Calculations with GFN1-xTB in tblite are used to determine the biaxial strain in the (100) plane at which W4Se5S3 (Cm) has a volume per atom of 17.031 Å³, to within 0.060 Å³. No settings other than -3.6, -2.4, -1.2 and 0 % were considered in the runs.

A first calculation at −2.4 % gives a value of 17.361 Å³.

The current value is too high, and the physics offers a clear guide here: stretching a crystal usually gives it more volume. Following this, the search turns to −3.6 %, where the value is 16.993 Å³.

The value falls within the tolerance, and the search stops here, having used two runs.

Interpolated between the runs, the setting for exactly 17.031 Å³ is about −3.48 %.